### Finding the biaxial strain in the (001) plane that gives GeSnO4 (Pnc2) a chosen band gap

The task here is to find the biaxial strain in the (001) plane that brings the band gap of GeSnO4 (Pnc2) to 1.446 eV, with a tolerance of 0.050 eV. The answer comes from calculations with r2SCAN using VASP. Calculations are available only at the following settings: -3, -1.5, 0, +1.5 and +3 %.

The first run, at -3 %, gives 2.511 eV. Since the first run already sat at one end of the range of settings and its value was too high, the remaining candidates all lie on one side of it. Of these, -1.5 % comes next, and it gives 2.357 eV.

The change was in the right direction but not large enough. So we move further, to 0 %, which gives 2.104 eV. Taking the last two runs and joining them with a straight line, we expect the target at roughly +3.9 %. The closest available setting, +3 %, gives 1.451 eV. The result lies within the tolerance, so no further runs are needed.